We look for the biaxial strain in the (100) plane at which AlGa2InP4 (Amm2) has a density of 3.912 g/cm³, within 0.007 g/cm³. The runs use MACE-MPA-0 in MACE. The calculations are restricted to the settings -3, -2, -1 and 0 %.

First run: 0 %, result 3.767 g/cm³. The value so far is too low. Since stretching a crystal usually lowers its density, the next run uses -2 %. It gives 3.862 g/cm³. Fitting a straight line to the last two runs gives roughly -3.1 %. The closest setting is -3 %, where the value is 3.909 g/cm³. This meets the target 3.912 g/cm³ within the tolerance. The search ends, having taken three runs.

The complete sequence of runs is given in the following table.

```
strain (%)  density (g/cm³)
0                     3.767
-2                    3.862
-3                    3.909
```